We have 15 crystals that contain hydrogen. We want one with a minimum direct gap of 2.85 eV, give or take 0.10 eV. Each candidate is calculated separately with LDA in Quantum ESPRESSO. Before these calculations, the structures were relaxed. The method used for that step was PBE+D3(BJ). Each candidate has a known mean atomic mass. The following table lists them.

```
candidate            mean atomic mass (u)
Ga3P3H2 (R3m)                        38.0
Mg4H2O5 (P-3m1)                      16.3
NaBH8O7 (P-1)                         9.1
Cs2CaH2Cl2 (P4/mmm)                  54.1
CaCdH4O4 (P2/m)                      22.1
SrHBr (P4/nmm)                       56.2
LiHO (P2_1/m)                         8.0
AlH3O3 (P2_1/c)                      11.1
SrHI (P4/nmm)                        71.8
HfSb2H2O6 (P-3m1)                    47.3
CdH2O2 (P-3m1)                       29.3
K2CaH2Cl2 (P4/mmm)                   27.3
CaH2O2 (P-3m1)                       14.8
H6CNF (R3m)                           5.7
InH3O3 (P2_1/c)                      23.7
```

Here is a useful pattern from earlier results. Among crystals that contain hydrogen, the minimum direct gap is mostly smaller when the mean atomic mass is higher. This guides the search.

Let us begin with NaBH8O7. Its minimum direct gap is 3.87 eV.

The target is lower than this. We move to a crystal with a higher mean atomic mass. That is InH3O3, at 23.7 u. The result is 2.88 eV.

So this crystal matches the target of 2.85 eV. We can stop the search now.